### Finding the share of P replaced by N that gives GaP (R-3m) the wanted volume per atom

The question here is what share of P replaced by N brings the volume per atom of GaP (R-3m) to 14.246 Å³, to within 0.400 Å³. Calculations with PBEsol in the unnamed plane-wave code answer it. The settings we could run are 0, 16.7, 66.7, 83.3 and 100 %. Nothing in between was computed.

First run at 83.3 %: 13.036 Å³. That's too low, and one run doesn't show which way to go, so the next is at 66.7 %. It gives 14.213 Å³. Good enough. The search ends here, after two runs in total.